A maximum zone-centre phonon frequency without LO shift of 179.89 cm⁻¹, within 1.00 cm⁻¹, was sought for Cs2RbF3 (I4/mmm) by varying the biaxial strain in the (110) plane. All runs were performed with PBE in the unnamed plane-wave code. Results can be obtained at -1.2, 0, +1.2 and +2.4 %, and at no other settings.

A first run was made at +2.4 % and gave 173.97 cm⁻¹.

With the first run placed at the end of the range and its value found to be too low, the settings on one side were excluded. The calculation at +1.2 % followed and gave 180.03 cm⁻¹.

With this, the target was reached to within the tolerance after two runs in total.